Which of 10 crystals of space group Pm has a formation energy of −0.775 eV/atom, to within 0.020 eV/atom? We calculate the formation energy with rev-vdW-DF2 in VASP, one candidate at a time. Each candidate's mean atomic mass is already available. The table below collects these values.

<table>
<tr><th>candidate</th><th>mean atomic mass (u)</th></tr>
<tr><td>Pt4Te3Se4S</td><td>125.92</td></tr>
<tr><td>Nb4Te7Se</td><td>111.98</td></tr>
<tr><td>WMoTe3S</td><td>115.77</td></tr>
<tr><td>Al8Se7S</td><td>50.04</td></tr>
<tr><td>WMo3Te5S3</td><td>100.49</td></tr>
<tr><td>GeSn3AsS2Cl</td><td>75.41</td></tr>
<tr><td>Sn4Te2Se3S3</td><td>88.59</td></tr>
<tr><td>V3WTe7Se</td><td>109.07</td></tr>
<tr><td>WMo3Te8</td><td>124.37</td></tr>
<tr><td>Be4IBr6Cl</td><td>56.49</td></tr>
</table>

Among crystals of space group Pm, a higher mean atomic mass has mostly gone together with a higher formation energy in earlier results, and this guides our choice.

Starting with Pt4Te3Se4S, we obtain −0.109 eV/atom. Too high, then, and so the next candidate should have a lower mean atomic mass. We take GeSn3AsS2Cl (75.41 u) and find −0.455 eV/atom. This is too high, so we turn to a crystal with a lower mean atomic mass: Al8Se7S, whose mean atomic mass is 50.04 u. It gives −0.768 eV/atom. This crystal meets the requirement, which completes the search.